Setting the band gap of ZnCl2 (Pna2_1) by share of Zn replaced by Mg

Target: a band gap of 6.6 eV for ZnCl2 (Pna2_1), to within 0.1 eV, by varying the share of Zn replaced by Mg. Calculations were done with HSEsol in VASP. Relaxation of the structures had been done with r2SCAN ahead of these runs. We can carry out calculations at 0, 25, 50, 75 and 100 %, and at no other settings.

A first calculation at 50 % yields 6.0 eV. That is too low, and one run does not show which way to go, so we tried 0 % next, which gives 5.5 eV.

This went in the wrong direction. Turning to the other side, the run at 75 % gives 6.3 eV. Since the last step did not go far enough, we went on to 100 %. It gives 6.5 eV. That is within the tolerance of the target, so the search stops here.